# The strain along [001] under uniaxial stress at which SrTiO3 (cubic perovskite) reaches a target volume per atom

We ask at which strain along [001] under uniaxial stress the volume per atom of SrTiO3 (cubic perovskite) reaches 11.729 Å³, within 0.010 Å³. We answer this with PBEsol calculations in Quantum ESPRESSO 7.5. Calculations are available only at -3, -2, -1 and 0 %.

The first run, at 0 %, gives 11.800 Å³.

The result to date is too high. The next step follows from the fact that stretching a crystal usually gives it more volume. Setting -1 % gives 11.734 Å³.

This is within the tolerance, so no further run is needed.